In this exercise, we search 13 crystals that contain cadmium for one with a formation energy of -0.620 eV/atom, to within 0.040 eV/atom. Each candidate is calculated separately with r2SCAN in VASP. We start from the mean nearest-neighbour distance of each candidate, which earlier calculations provide. The values are collected below.

\begin{tabular}{lrr}
\hline
candidate & structure & mean nearest-neighbour distance (Å) \\
\hline
HgCdTe2 & P3m1 & 2.84 \\
Al3GaCd2S8 & C2 & 2.30 \\
CdPbSe2 & P4/mmm & 2.97 \\
Cd4Te3S & Pm-3m & 2.98 \\
CdSn2Pb3Se6 & Cmmm & 2.93 \\
Mg3Zn2Cd3S8 & Pm & 2.41 \\
ZnCd2O3 & P-3m1 & 2.26 \\
ZnCd3Se2S2 & P3m1 & 2.52 \\
CdCuAgSnSe4 & I-4 & 2.49 \\
CdHg3Pb2Te4Se2 & Cm & 2.78 \\
CsCdCO3F & P-6m2 & 1.84 \\
ZnCd3Se4 & Amm2 & 2.56 \\
Cd6Te3Se2S & Cm & 2.67 \\
\hline
\end{tabular}

Earlier results for crystals that contain cadmium show that those with a larger mean nearest-neighbour distance mostly have a higher formation energy. We use this to guide the choice.

Our first run is for Mg3Zn2Cd3S8, which gives -1.152 eV/atom. The value is too low, so we choose CdHg3Pb2Te4Se2, which has a larger mean nearest-neighbour distance of 2.78 Å. The calculation gives -0.344 eV/atom. Drawing a straight line through the last two points, we expect the target at a mean nearest-neighbour distance of about 2.65 Å. We pick Cd6Te3Se2S, whose mean nearest-neighbour distance of 2.67 Å is nearest, and get -0.646 eV/atom. This is within the tolerance, so this crystal is the one we were looking for.